Using Quantum ESPRESSO 7.5 with LDA, we search for the biaxial strain in the (100) plane that brings the density of Nb2WMo (P2/m) to 12.066 g/cm³ within 0.010 g/cm³. Calculations are available only at -3.6, -2.4, -1.2 and 0 %.

At -1.2 %, the result is 12.157 g/cm³. The value is too high. Since stretching a crystal usually lowers its density, the next setting is 0 %, which gives 12.060 g/cm³. This meets the target of 12.066 g/cm³ within tolerance, ending the search after two runs. Interpolated, the setting for exactly 12.066 g/cm³ is about -0.07 %.